**Tuning the strain normal to the plane of ZrSiO4 (I4_1/a) by biaxial strain in the (100) plane**

The biaxial strain in the (100) plane is varied until the calculated strain normal to the plane of ZrSiO4 (I4_1/a) comes within 0.200 % of 0.741 %. All runs use PET-OMAD-S in UPET 0.3.1. Runs are restricted to the settings -2, -1, +1 and +2 %.

The initial run is made at +2 % and gives -1.600 %.

At this stage the result was too low. It is known that a crystal that is stretched in a plane usually gets thinner across it. Accordingly, the search moved to +1 %, where the calculated value was -0.807 %.

The straight line through the two most recent points crosses the target at about -1.0 %. A run at -1 %, the nearest available setting, gives 0.827 %.

This satisfies the tolerance. In total the search comprised three runs.